Of 10 crystals of space group Pmm2 that contain nitrogen, the aim was to identify one with a band gap of 0.76 eV, to within 0.07 eV. The band gap was obtained with GFN1-xTB in tblite, candidate by candidate. For each candidate, the volume per atom from earlier calculations is collected in the table below.

\begin{tabular}{lr}
\hline
candidate & volume per atom (Å³) \\
\hline
B4As3N & 11.210 \\
B4AsN3 & 7.637 \\
AlB7P4N4 & 12.687 \\
GaB7P4N4 & 12.810 \\
GaB3AsN3 & 11.940 \\
B3SbN4 & 13.367 \\
B4P3N & 10.322 \\
GaB3PN3 & 12.004 \\
AlB3PN3 & 11.733 \\
B8AsPN6 & 10.132 \\
\hline
\end{tabular}

In selecting candidates, I relied on the trend found earlier for crystals of space group Pmm2 that contain nitrogen: those with a larger volume per atom mostly showed a smaller band gap.

The calculation for B4P3N, the first candidate, gave 1.87 eV. The value exceeded the target, and AlB7P4N4, whose volume per atom of 12.687 Å³ was larger, was calculated next. It gave 0.37 eV. From the last two results, a straight line suggested a volume per atom of about 12.072 Å³. Among those left, GaB3PN3 was nearest at 12.004 Å³, and its result was 0.77 eV. This crystal met the target within the tolerance, which concluded the search after three runs.